This search goes through 8 crystals of space group I-42m, calculating one band gap at a time with PBEsol in Quantum ESPRESSO 7.5, until one comes within 0.08 eV of 2.84 eV.

We start from the mean nearest-neighbour distance of each candidate, which earlier calculations have already provided:

```json
[
  {"candidate": "TaW14Mo", "mean nearest-neighbour distance (Å)": 2.580},
  {"candidate": "NaLaSn2O6", "mean nearest-neighbour distance (Å)": 2.143},
  {"candidate": "Hf2TiNbO8", "mean nearest-neighbour distance (Å)": 1.975},
  {"candidate": "BaAl2PbO6", "mean nearest-neighbour distance (Å)": 2.041},
  {"candidate": "CdCu2SnTe4", "mean nearest-neighbour distance (Å)": 2.620},
  {"candidate": "Mo3P", "mean nearest-neighbour distance (Å)": 2.453},
  {"candidate": "Li2MgGeSe4", "mean nearest-neighbour distance (Å)": 2.431},
  {"candidate": "K3NbO8", "mean nearest-neighbour distance (Å)": 1.829}
]
```

We can narrow the search with a trend seen in earlier results for crystals of space group I-42m: those with a larger mean nearest-neighbour distance mostly have a smaller band gap.

1. First, we calculate CdCu2SnTe4. The result is 0.00 eV.
2. Since the result is below the target, we look for a smaller mean nearest-neighbour distance. K3NbO8, at 1.829 Å, gives 2.82 eV.

This crystal is the one we were looking for, so the search ends after two runs.